# Finding a target volume per atom among crystals of space group P-4m2

Which of these 12 crystals of space group P-4m2 reaches a volume per atom of 22.674 Å³, to within 1.000 Å³? Candidates were calculated one by one, PBE in GPAW. Mean atomic mass is available for all candidates beforehand:

```
candidate  mean atomic mass (u)
Be2TeSe                      56
Ge2SnPb                     118
Pb2TeSe                     155
Ga4Sb3As                     90
In4Sb3As                    112
PbC3                         61
RbScCuN2                     44
SiGe3                        61
Pb2TeS                      144
ScInHgC2                     77
Al4Sb3As                     69
Mg2PbP2                      64
```

Among crystals of space group P-4m2, a higher mean atomic mass has mostly gone with a larger volume per atom in earlier results, so the search uses that. First candidate: Ge2SnPb, with a volume per atom of 31.490 Å³. Too high. Moving to a lower mean atomic mass, I ran Ga4Sb3As (mean atomic mass 90 u) and got 28.433 Å³. The result is too high. Mg2PbP2, whose mean atomic mass is 64 u and so lower, gives 22.264 Å³. This crystal meets the target within the tolerance. Total: three runs.